BaSe (rock salt): finding the pressure that gives a chosen bulk modulus

At which pressure does the bulk modulus of BaSe (rock salt) come to 44.85 GPa, within 0.90 GPa? I answered this with PBEsol calculations in Quantum ESPRESSO. The settings are limited to 0, 1, 2 and 4 GPa, so any run has to use one of them.

I started at 0 GPa, which gave 40.28 GPa. My first run used a setting at one end of the available range, and its value was already too low. That left only the settings on one side, so I ran 2 GPa next, which gave 49.12 GPa. A linear estimate from the last two runs points to about 1.0 GPa. I used 1 GPa, the closest available setting, and it gave 44.74 GPa. Since this lies within the tolerance, no further runs were needed. The search took three runs in total.